The biaxial strain in its plane that gives SnSe2 (single layer) a chosen mean nearest-neighbour distance

At which biaxial strain in its plane does the mean nearest-neighbour distance of SnSe2 (single layer) reach 2.727 Å? A deviation of 0.002 Å is allowed. The runs use PBE in GPAW 26.7.0. The settings at which a calculation may be performed are restricted to -1.2, 0, +1.2 and +2.4 %.

The first run is at 0 %. It gives 2.741 Å.

So far the result was too high. It is known that stretching a crystal usually moves its atoms apart. That pointed to -1.2 % as the next setting. The run gave 2.728 Å. This result is within the tolerance. In total the search used two runs.